Problem: 13 crystals that contain oxygen are candidates for a volume per atom of 8.384 Å³, within 0.400 Å³. We calculate them one by one with PBE in VASP.

The mean atomic mass of each candidate is already known:

| candidate | structure | mean atomic mass (u) |
|---|---|---|
| CoSnO3 | R-3 | 45.13 |
| MgBe3O4 | P3m1 | 14.42 |
| LiPb2IO6 | Fm-3m | 64.42 |
| Hg2Ru2O7 | Fd-3m | 65.03 |
| PrIO | P4/nmm | 94.60 |
| LuTiSO6 | P312 | 38.99 |
| Ta3WO8 | Pmmm | 71.22 |
| YGa3B4O12 | R32 | 26.67 |
| Ta2NbMoO8 | P-1 | 56.56 |
| GaInO3 | I4/mcm | 46.51 |
| La3Ge2N3O4 | I-4m2 | 55.67 |
| Cs2LuTa2O8 | P4/mmm | 71.59 |
| Si3GeO8 | P2/m | 23.74 |

Use the trend found earlier for crystals that contain oxygen: a higher mean atomic mass mostly means a larger volume per atom.

The first candidate is LuTiSO6, with a volume per atom of 11.043 Å³.

This is too high, so a crystal with a lower mean atomic mass comes next: YGa3B4O12, with a mean atomic mass of 26.67 u. It gives 9.936 Å³.

Too high, so the next pick has a lower mean atomic mass: Si3GeO8, 23.74 u, giving 8.453 Å³.

Its value matches 8.384 Å³ within the tolerance, so this is the crystal looked for.